The search covers 13 crystals that contain titanium. The goal is a formation energy of -2.35 eV/atom, within 0.10 eV/atom. One by one, candidates get a PBE calculation in CP2K. For each candidate, the mean nearest-neighbour distance comes from earlier calculations. They are listed here.

| candidate | structure | mean nearest-neighbour distance (Å) |
|---|---|---|
| LuTi2S4I | P4/mmm | 2.4668 |
| Ti3Al6Ni2W | P2/m | 2.5658 |
| TiCo6Si2Ge4 | P-6m2 | 2.4166 |
| CaTi2PbO6 | P4/mmm | 2.1153 |
| BaSrHfTiO6 | F-43m | 2.1821 |
| HfTi3Si2Ge2 | Fmmm | 2.6591 |
| ZrTiPb2O6 | I4mm | 2.0608 |
| Ti2Si3Ge | Amm2 | 2.6654 |
| TiGe2SnO8 | Cmmm | 1.9563 |
| ZrTi3O8 | I-42m | 1.9085 |
| Ti3AlB | Pm-3m | 2.3131 |
| ZrHfTi2O8 | Imm2 | 1.9804 |
| TiNbRu2 | Heusler | 2.7172 |

A rule of thumb guides the next pick. In earlier results for crystals that contain titanium, those with a larger mean nearest-neighbour distance mostly have a higher formation energy.

1. The search begins with ZrTi3O8. The calculation gives -3.05 eV/atom.
2. The result is below the target. We turn to a crystal with a larger mean nearest-neighbour distance: ZrTiPb2O6, at 2.0608 Å. Its result is -2.36 eV/atom.

So the search has found its crystal. It took two runs.